### A screen of films that contain aluminium by band gap

This part of the data set asks which of 9 films that contain aluminium has a band gap of 1.523 eV, within 0.060 eV. The band gap is calculated for one candidate at a time with r2SCAN in VASP.

The table below lists the mean nearest-neighbour distance of each candidate, taken from earlier calculations.

| candidate | crystal structure | film | mean nearest-neighbour distance (Å) |
|---|---|---|---|
| AlP(110) | zinc blende | 17.4 Å | 2.3484 |
| Ti3Al2Ga(100) | C2/m | 8.4 Å | 2.7661 |
| AlGaInAs3(11-20) | P3m1 | 8.3 Å | 2.4663 |
| SrAlSi(11-20) | P-6m2 | 10.6 Å | 2.7469 |
| Al2GaAs3(11-20) | P3m1 | 6.0 Å | 2.4367 |
| AlN(10-10) | wurtzite | 10.8 Å | 1.8343 |
| AlIn2As2P(010) | Imm2 | 12.5 Å | 2.4912 |
| Al3Ru2(101) | I4/mmm | 12.0 Å | 2.5086 |
| AlCuAg2(010) | Cm | 4.4 Å | 2.6125 |

Within films that contain aluminium, previous results show an opposite trend between the two properties: as the mean nearest-neighbour distance increases, the band gap mostly decreases. The next candidate is chosen with this in mind.

First, Ti3Al2Ga(100) is calculated. Its band gap is 0.000 eV.

The last result is too low, so a crystal with a smaller mean nearest-neighbour distance is next: AlP(110), whose mean nearest-neighbour distance is 2.3484 Å. It gives 1.512 eV.

This crystal fits the search, and no further candidates are needed.